The biaxial strain in the (001) plane that gives Fe2TeSe (P4mm) a chosen density of states near the Fermi level

Calculations with rev-vdW-DF2, run in VASP 6.6.1, were used to find the biaxial strain in the (001) plane that brings the density of states near the Fermi level of Fe2TeSe (P4mm) to 0.685 states/eV per atom, allowing a deviation of 0.005 states/eV per atom. For this question the available runs cover -3.6, -2.4, -1.2 and 0 % only.

The search begins at 0 %, where the result is 0.784 states/eV per atom. Too high at the extreme setting, so the next run moves inward. At -1.2 % the result is 0.737 states/eV per atom.

A straight line through the last two runs reaches the target at about -2.5 %. The nearest available setting is -2.4 %, which gives 0.703 states/eV per atom. That moved toward the target without reaching it. Going further, to -3.6 %, gives 0.686 states/eV per atom. With this the result falls inside the tolerance, so no further runs are needed.